**Finding the biaxial strain in the (110) plane that gives Al2Pt (antifluorite) its wanted density**

Calculations with PBEsol in GPAW tell us at which biaxial strain in the (110) plane the density of Al2Pt (antifluorite) equals 8.04 g/cm³ within 0.01 g/cm³. The available runs use 0, +0.8, +1.6 and +2.4 %, and nothing lies in between.

The search begins at +2.4 %, which gives 7.93 g/cm³. The current result is too low. Since stretching a crystal usually lowers its density, the next run moves to +1.6 %, which gives 7.95 g/cm³.

The direction is right, the step too small. At +0.8 %, further along, we obtain 7.98 g/cm³. The last step goes the right way but not far enough, so we move on to 0 %. It gives 8.04 g/cm³. This meets the target of 8.04 g/cm³ within the tolerance, after four runs in total.